### The net spin moment per atom across crystals of space group Cmmm: finding a match to a target

We have 12 crystals of space group Cmmm and want one with a net spin moment per atom of 1.362 μB, give or take 0.080 μB. The net spin moment per atom is obtained from PBEsol calculations in GPAW 26.7.0, for one candidate after another.

For reference, the table below lists the density of states near the Fermi level of every candidate, taken from earlier calculations.

```json
[
  {"candidate": "FeAg", "DOS within 0.2 eV of the Fermi level (states/eV per atom)": 0.82},
  {"candidate": "FeSnH2", "DOS within 0.2 eV of the Fermi level (states/eV per atom)": 0.67},
  {"candidate": "VSnO4", "DOS within 0.2 eV of the Fermi level (states/eV per atom)": 0.34},
  {"candidate": "Fe4Co3Ni", "DOS within 0.2 eV of the Fermi level (states/eV per atom)": 1.00},
  {"candidate": "TaCrO4", "DOS within 0.2 eV of the Fermi level (states/eV per atom)": 0.13},
  {"candidate": "NbCrS4", "DOS within 0.2 eV of the Fermi level (states/eV per atom)": 0.51},
  {"candidate": "TaCrSe4", "DOS within 0.2 eV of the Fermi level (states/eV per atom)": 0.44},
  {"candidate": "MnPt5", "DOS within 0.2 eV of the Fermi level (states/eV per atom)": 1.08},
  {"candidate": "Fe3Pd", "DOS within 0.2 eV of the Fermi level (states/eV per atom)": 1.03},
  {"candidate": "TaCrS4", "DOS within 0.2 eV of the Fermi level (states/eV per atom)": 0.42},
  {"candidate": "FeCo2Sn3", "DOS within 0.2 eV of the Fermi level (states/eV per atom)": 1.04},
  {"candidate": "VSnS4", "DOS within 0.2 eV of the Fermi level (states/eV per atom)": 0.40}
]
```

The choice is guided by what earlier results show for crystals of space group Cmmm, namely that a higher density of states near the Fermi level mostly comes with a larger net spin moment per atom.

The search begins with Fe3Pd, which gives 2.087 μB. The value exceeds the target, so we turn to a crystal with a lower density of states near the Fermi level. For FeSnH2, at 0.67 states/eV per atom, the result is 0.517 μB. A linear estimate based on the last two results suggests a density of states near the Fermi level of about 0.86 states/eV per atom. We therefore calculate FeAg, whose density of states near the Fermi level of 0.82 states/eV per atom is the nearest remaining, and find 1.390 μB. This result is within the tolerance of the target value, so the search stops, having needed three runs.